Picking out one of the arsenic-doped crystals by its substitution energy

The task is to pick, from 11 arsenic-doped crystals, one with a substitution energy of 4.844 eV, allowing 0.200 eV either way. The substitution energy of each candidate is calculated with PBEsol in Quantum ESPRESSO 7.5, one at a time. Before starting, it helps to look at the distance to the site's neighbours of the candidates, which earlier calculations have already provided.

| candidate | crystal structure | defect | mean distance to neighbours (Å) |
|---|---|---|---|
| C | diamond | As-doped, +0.5% biaxial strain in the (111) plane, cell of 32 atoms | 1.799 |
| Hf4CN2 | I-4m2 | As-doped, cell of 35 atoms | 2.482 |
| SrZn2P2 | P-3m1 | As-doped, cell of 30 atoms | 2.523 |
| PdPtGe | Amm2 | As-doped, cell of 27 atoms | 2.554 |
| Zn5CdS6 | P3m1 | As-doped, cell of 36 atoms | 2.431 |
| Ti2SiGe | Pmmm | As-doped, cell of 32 atoms | 2.811 |
| Ge | diamond | As-doped, cell of 32 atoms | 2.511 |
| SiC | P6_3mc | As-doped, cell of 32 atoms | 1.945 |
| Ge3Pb | P-4m2 | As-doped, cell of 32 atoms | 2.529 |
| Zn6Se5S | Cm | As-doped, cell of 24 atoms | 2.390 |
| Ti4BS2N | P-3m1 | As-doped, cell of 32 atoms | 2.393 |

Our choice was guided by earlier results for arsenic-doped crystals, which show that those with a larger distance to the site's neighbours mostly have a lower substitution energy.

1. We start with As-doped Ge3Pb. Its substitution energy is -0.299 eV.
2. That lies below the target, so we move to As-doped SiC, which has a smaller distance to the site's neighbours of 1.945 Å. The calculation gives 3.470 eV.
3. That is too low. The next candidate should have a smaller distance to the site's neighbours, so we choose As-doped C, with 1.799 Å, and obtain 9.599 eV.

After three runs, the search ends without a match. The results so far and the rule that guided the search indicate that the crystal we want should have a distance to the site's neighbours between 1.799 Å and 1.945 Å. None of the candidates left untried falls in that range, however. The closest result came from As-doped SiC, at 3.470 eV.